## The Young's modulus of TaB2 (P6/mmm) as a function of share of Ta replaced by V

Using PET-OMAD-S in UPET, we look for the share of Ta replaced by V at which TaB2 (P6/mmm) reaches a Young's modulus of 444.4 GPa, allowing a deviation of 5.0 GPa. The calculations can only be run at the following settings: 0, 33.3, 66.7 and 100 %.

The first run, at 33.3 %, gives 491.3 GPa. Too high, then. To learn which way to go, a second run is made at 0 %, and it gives 445.1 GPa. Since this lies within the tolerance, no further runs are needed. In total the search took two runs.